Which of 10 crystals that contain manganese has a bulk modulus of 58 GPa, within 7 GPa? I calculate the bulk modulus candidate by candidate with r2SCAN in GPAW 26.7.0.

The table below lists the formation energy of each candidate, taken from earlier calculations.

```
candidate,formation energy (eV/atom)
MnIn2 (P4/mmm),-0.0485
MnCo2Ge (Heusler),-0.2883
Sc3MnS4 (Pm-3m),-1.8705
MnAl2 (P4/mmm),-0.1745
MnGa2 (P4/mmm),-0.1704
MnAg3 (Cu3Au type),0.0760
MnPd2Sn (Heusler),-0.5219
MnCo2Si (Heusler),-0.4932
MnPt3 (Cu3Au type),-0.4909
Mn3Pb (Cu3Au type),0.1962
```

In earlier results for crystals that contain manganese, the ones with a higher formation energy have mostly shown a lower bulk modulus. This guides which candidate I try next.

I begin with MnCo2Si and obtain a bulk modulus of 238 GPa. The last value is too high. I continue with Mn3Pb, whose formation energy of 0.1962 eV/atom is higher, and get 59 GPa. That matches the target of 58 GPa within the tolerance, and I stop after two runs.